## Finding a crystal with a chosen band gap among crystals of space group P2_1/m

There are 11 crystals of space group P2_1/m to choose from. The target is a band gap of 3.0 eV, with a tolerance of 0.1 eV. The candidates are calculated one after another with LDA in Quantum ESPRESSO. These calculations start from structures that had already been relaxed with r2SCAN+D3(BJ).

For all candidates, the mean atomic mass is already available. The following table lists it.

```
candidate  mean atomic mass (u)
Mo2TeSe2S                 84.92
WMoTe4                   131.70
AgCNO                     37.47
HfS3                      68.67
ZrSe3                     82.03
AgCSN                     41.49
ScHO2                     19.49
W2SeS3                    90.47
ReWS4                     83.05
PtWTe4                   148.22
ZrS3                      46.85
```

The choice of candidate follows earlier results. For crystals of space group P2_1/m, the band gap mostly falls as the mean atomic mass rises. The search begins with Mo2TeSe2S. Its band gap is 0.8 eV. The last result is below the target. So I looked for a lower mean atomic mass. ScHO2 has a mean atomic mass of 19.49 u and gives 3.9 eV. A linear estimate from the last two results gives a mean atomic mass of about 38.49 u. The closest remaining candidate is AgCNO, at 37.47 u. Its result is 3.0 eV. This crystal meets the target. No further candidates need to be checked.